At which biaxial strain in the (0001) plane does the minimum direct gap of Cd4Te2SeS (P3m1) come to 0.530 eV, within a tolerance of 0.009 eV? Calculations with r2SCAN+D3(BJ), carried out in GPAW, are used to answer this. Prior to these calculations, the crystal structures were relaxed with r2SCAN. Runs were possible at -1.5, -0.75, 0, +0.75 and +1.5 % only, and the discussion below is confined to these settings.

As a starting point, the calculation at 0 % gives 0.577 eV. The value lies above the target. To establish the direction of the dependence, the calculation is repeated at −1.5 %, where the result is 0.486 eV. From the last two runs, a linear estimate gives about −0.77 %. Of the available settings, −0.75 % lies closest, and it yields 0.533 eV. The deviation from the target is within the tolerance. The search is accordingly complete after three runs.